We look among 9 films that contain calcium for one with an ionisation energy of 6.1 eV, within 0.1 eV. The candidates are calculated one after the other with r2SCAN, using VASP 6.6.1. The calculations use structures that had previously been relaxed with PBEsol.

The table below lists the band gap of each candidate, taken from earlier calculations.

| candidate | crystal structure | film | band gap (eV) |
|---|---|---|---|
| CaTiO3(001) | Pnma | 10.7 Å | 3.2 |
| Ca2ZrSnS6(010) | P2_1/c | 7.0 Å | 1.5 |
| CaClF(111) | – | 8 Å, F at the surface | 5.5 |
| CaTe(110) | rock salt | 20.0 Å | 1.6 |
| CaMg2Sb2(0001) | P-3m1 | 7.5 Å | 1.8 |
| Ca2N(11-20) | R-3m | 7.1 Å | 0.1 |
| SrCa4S5(11-20) | R-3m | 8.1 Å | 2.7 |
| CaF2(111) | fluorite | 6.2 Å | 7.5 |
| Ca3Mo3S4O8(001) | – | 8 Å, S at the surface | 1.9 |

Within films that contain calcium, earlier calculations suggest that a larger band gap usually comes with a higher ionisation energy. That tendency guides which candidate is tried next.

Starting with Ca3Mo3S4O8(001), we obtain an ionisation energy of 6.8 eV. The result is above the target. We therefore move to a smaller band gap and take Ca2ZrSnS6(010) (1.5 eV), which gives 6.1 eV. So Ca2ZrSnS6(010) is the crystal sought, with a value of 6.1 eV against 6.1 eV, found after two runs in all.